This search looks for the pressure at which LiAgSn2 (P-3m1) reaches a volume per atom of 22.895 Å³, within 0.070 Å³. I ran the calculations with PBE in VASP. The available settings are limited to 0, 0.5, 1 and 2 GPa, and I have no runs at any other value.

Starting point: 0 GPa, result 23.368 Å³. The last value was too high. Because pressure lowers the volume per atom, I chose 1 GPa for the next run, and it gave 22.587 Å³.

The linear estimate from the two latest runs is 0.61 GPa. Taking the nearest setting, 0.5 GPa, I obtained 22.941 Å³. The result lies within the tolerance of the target, so no further runs are needed.